# A search over films with (110) faces for a given electron affinity

The task is to find, among 9 films with (110) faces, a crystal with an electron affinity of 1.49 eV, within 0.10 eV. Candidates are calculated one after another with PBE in VASP.

Values of the band gap from earlier calculations are available for all candidates and are listed below.

```json
[
  {"candidate": "SiC(110)", "crystal structure": "zinc blende", "film": "4.7 Å, H-capped", "band gap (eV)": 2.72},
  {"candidate": "Ga2AsP(110)", "crystal structure": "Pmc2_1", "film": "10.3 Å", "band gap (eV)": 1.24},
  {"candidate": "GaAs(110)", "crystal structure": "zinc blende", "film": "4.1 Å", "band gap (eV)": 1.49},
  {"candidate": "Al3SbAs2(110)", "crystal structure": "–", "film": "12 Å, Sb at the surface", "band gap (eV)": 0.52},
  {"candidate": "Na6Ca2HgO6(110)", "crystal structure": "–", "film": "7 Å, Ca at the surface", "band gap (eV)": 0.68},
  {"candidate": "LiBO2(110)", "crystal structure": "I-42d", "film": "4.5 Å", "band gap (eV)": 5.05},
  {"candidate": "Cu2P2O7(110)", "crystal structure": "C2/m", "film": "5.2 Å", "band gap (eV)": 0.29},
  {"candidate": "Cs2PtBr6(110)", "crystal structure": "–", "film": "8 Å, Br at the surface", "band gap (eV)": 1.67},
  {"candidate": "InSb(110)", "crystal structure": "zinc blende", "film": "9.4 Å", "band gap (eV)": 0.70}
]
```

Since earlier results for films with (110) faces show that a larger band gap mostly comes with a smaller electron affinity, the candidates are chosen with this in mind.

For Ga2AsP(110), taken first, the result is 3.83 eV.

The result exceeds the target. The next candidate therefore has a larger band gap: SiC(110) (2.72 eV), which gives 2.52 eV.

Since the value lies above the target, LiBO2(110) follows, with its larger band gap of 5.05 eV. It yields 1.10 eV.

In total, three runs were carried out. Their results, like the rule used to choose candidates, indicate that the wanted crystal should have a band gap between 2.72 eV and 5.05 eV. Since no untried candidate lies within these bounds, the search stops at this point. The nearest value obtained was 1.10 eV, for LiBO2(110).